Which of 11 films with (001) faces that contain oxygen has a surface energy of 0.28 J/m², within 0.03 J/m²? To answer this, the surface energy is calculated for one candidate at a time with SevenNet-l3i5 in SevenNet 0.13.0. Values of the mean nearest-neighbour distance, taken from earlier calculations, are shown for every candidate in the table.

\begin{tabular}{lrrr}
\hline
candidate & crystal structure & film & mean nearest-neighbour distance (Å) \\
\hline
LaTiO3(001) & Pnma & 11.0 Å & 2.053 \\
MgTi2O5(001) & Cmcm & 15.0 Å & 1.871 \\
SrSnO3(001) & Pnma & 5.8 Å & 2.095 \\
SiGeO4(001) & P2\_1/c & 7.0 Å & 1.709 \\
BeO(001) & P4\_2/mnm & 8.1 Å & 1.580 \\
ZrHfO4(001) & P2\_1 & 10.4 Å & 2.058 \\
BaO(001) & rock salt & 11.0 Å & 2.615 \\
GaInO3(001) & C2/m & 17.7 Å & 1.916 \\
YNbO4(001) & P2/c & 7.9 Å & 1.964 \\
LiInSi2O6(001) & C2/c & 7.6 Å & 1.700 \\
HfCdO3(001) & C2/m & 14.1 Å & 2.066 \\
\hline
\end{tabular}

Guided by earlier results for films with (001) faces that contain oxygen, in which a larger mean nearest-neighbour distance mostly came with a lower surface energy, the search picks its candidates accordingly.

As a starting point, LaTiO3(001) is calculated, giving a surface energy of 0.88 J/m².

Since the result exceeds the target, the next candidate is BaO(001), with a larger mean nearest-neighbour distance of 2.615 Å. Its result is 0.30 J/m².

With this value inside the tolerance, the search is complete after two runs.